To establish the biaxial strain in the (001) plane that gives AlCuAgPt (Pmmm) a Fermi velocity of 7.01 ×10⁵ m/s (tolerance 0.02 ×10⁵ m/s), a series of LDA calculations was performed with SIESTA. Runs are available at -1.6, -0.8, 0, +0.8 and +1.6 % and at no other settings.

An initial calculation at −1.6 % returned 7.50 ×10⁵ m/s. An extreme setting was used for the first run, and its value exceeded the target. The remaining candidates therefore all lay to one side of it. Moving to −0.8 % gave 7.40 ×10⁵ m/s. The last two results, joined by a straight line, point to about +2.32 %. A calculation at the nearest available setting, +1.6 %, gave 7.02 ×10⁵ m/s. The result is within the tolerance, and no further runs were needed. In total the search took three runs.